## Target Debye temperature: candidates among crystals of space group C2/m that contain oxygen

The task is to find a Debye temperature of 680 K, within 20 K, among 10 crystals of space group C2/m that contain oxygen. Candidates are calculated one at a time using SevenNet-l3i5 in SevenNet.

For each candidate, the mean nearest-neighbour distance is known from earlier calculations and is shown below.

| candidate | mean nearest-neighbour distance (Å) |
|---|---|
| Li2AlGaO4 | 1.9969 |
| ScInCu2O4 | 1.9265 |
| La2ScGaO6 | 2.0919 |
| HfRuSn2O6 | 2.1165 |
| RbKTa2O6 | 2.0912 |
| Na8NbGaO8 | 2.0897 |
| TiV3O8 | 1.9332 |
| Sr2CuAuO4 | 2.1057 |
| K8NbGaO8 | 2.2348 |
| Rb8NbGaO8 | 2.2908 |

Among crystals of space group C2/m that contain oxygen, a larger mean nearest-neighbour distance has mostly gone with a lower Debye temperature in earlier results, and the search uses this as a guide.

Starting with K8NbGaO8, we obtain 220 K. To raise the value, the next candidate has a smaller mean nearest-neighbour distance. This is TiV3O8 at 1.9332 Å, giving 674 K. With this, the crystal that was looked for is found.